**Reaching a set lattice parameter a in Al2CoNi (P2_1) by changing the pressure**

For Al2CoNi (P2_1), which pressure brings the lattice parameter a to 4.5139 Å, within 0.0040 Å? We calculate it with r2SCAN, using the unnamed plane-wave code. Any run has to use one of 0, 3, 6 and 9 GPa. Settings in between are not available.

Starting from 0 GPa, we obtain 4.5649 Å. The current value is too high, and pressure usually shortens the lattice parameters. So the next run uses 6 GPa. The result is 4.5161 Å. That is within the tolerance, so the search stops here.